A mean nearest-neighbour distance of 2.807 Å, within 0.030 Å, is sought among 11 crystals of space group P-62m. The mean nearest-neighbour distance of each candidate is obtained separately from a PBE calculation in VASP. Already known for all of them, the mean atomic mass is shown in the following table.

| candidate | mean atomic mass (u) |
|---|---|
| LiS | 19.50 |
| Ti4P2C | 37.92 |
| Na2OsO4 | 42.89 |
| CaZrAg2Pb2 | 126.91 |
| ZrFeP | 59.35 |
| Cs3NbAl2Si3 | 69.98 |
| La10Si3Ge3 | 105.70 |
| Pd6Si2Ge | 85.26 |
| Ga6Si2B | 53.92 |
| YInAu | 133.57 |
| Ti3P2S3 | 37.72 |

Earlier results for crystals of space group P-62m point to a tendency for the mean nearest-neighbour distance to be larger when the mean atomic mass is higher, and the search makes use of this.

First to be calculated is ZrFeP, which comes out at 2.488 Å. Since the result lies below the target, the next candidate should have a higher mean atomic mass. The crystal La10Si3Ge3, with 105.70 u, gives 3.123 Å. Following a straight line through the last two results, the target should lie at a mean atomic mass of about 82.63 u. The nearest candidate still available is Pd6Si2Ge, with 85.26 u, and it gives 2.498 Å. The search ends here without a match. Taken together, the results so far and the rule that guided the search place the mean atomic mass of the wanted crystal between 85.26 u and 105.70 u, yet none of the untried candidates falls in that range. The closest value found was that of Pd6Si2Ge, at 2.498 Å.